We are looking among 14 crystals with the Heusler structure for one with a lattice parameter a of 6.24 Å, to within 0.05 Å. Each candidate is calculated separately with PBE in VASP 6.6.1. The candidates and their known mean atomic mass are listed in the table below.

```
candidate  mean atomic mass (u)
In2NiSn                     102
Ru2ReSi                     104
Li2TlPb                     106
Ta2OsMo                     162
Zn2CuAu                      98
FePt2Ir                     160
Sc2AgAu                      99
Mn2FeSi                      48
AlFe2W                       81
LuInAu2                     171
Al2RhRu                      64
MnGaPt2                     129
TbInAu2                     167
Sr2NdIn                     109
```

For crystals with the Heusler structure, earlier results show a lattice parameter a that is mostly larger where the mean atomic mass is higher. We let this guide which candidate to try.

For Ta2OsMo, the first candidate, the lattice parameter a is 6.41 Å. That is too high, so next we take a crystal with a lower mean atomic mass: FePt2Ir, whose mean atomic mass is 160 u. It gives 6.20 Å. That is close enough to 6.24 Å, and this crystal is the one we were after.